This search determines the strain along a shortest lattice vector under uniaxial stress that brings the band gap of WMo3S8 (single layer) to 1.34 eV (tolerance 0.01 eV). Each run is a GFN1-xTB calculation in tblite. Runs are available only at 0, +1.5, +3 and +4.5 %.

A first calculation at 0 % yields 1.44 eV. With the first run at an end of the range and its result too high, the remaining candidates lie on one side. +3 % is run next and gives 1.25 eV.

From the last two runs, a straight line places the target at roughly +1.6 %, so the nearest available setting, +1.5 %, is run next and gives 1.34 eV. The search is complete after three runs, since this value is within the tolerance.